To establish the biaxial strain in the (010) plane at which the density of ScGaO3 (Cm) equaled 4.79 g/cm³ to within 0.01 g/cm³, a series of CHGNet 0.3.0 calculations was run in the chgnet package. Only the settings -2.4, -1.6, -0.8 and 0 % were available for the calculations.

We started at 0 % and obtained 4.64 g/cm³. Because stretching a crystal usually lowers its density and the last result was too low, the search proceeded to −0.8 %. This run gave 4.69 g/cm³.

A linear estimate based on the last two runs gave about −2.40 %, and the next calculation was made at the nearest setting, −2.4 %. It gave 4.79 g/cm³. This met the target of 4.79 g/cm³ within the tolerance, completing the search after three runs.